The aim here is to find the biaxial strain in the (100) plane at which In3Pt3Sn2 (Pmm2) has an in-plane stress of -0.12 GPa, within 0.03 GPa. The calculations use MACE-MPA-0 in MACE. Runs exist for -1, -0.5, +0.5 and +1 % and for no other settings.

At +1 %, the first result is 0.43 GPa. So far the result is too high. We know that more stretching needs more tensile stress, so the search moves to -0.5 %. That run gives -0.13 GPa. This lands within the tolerance around the target of -0.12 GPa, so no further runs are needed.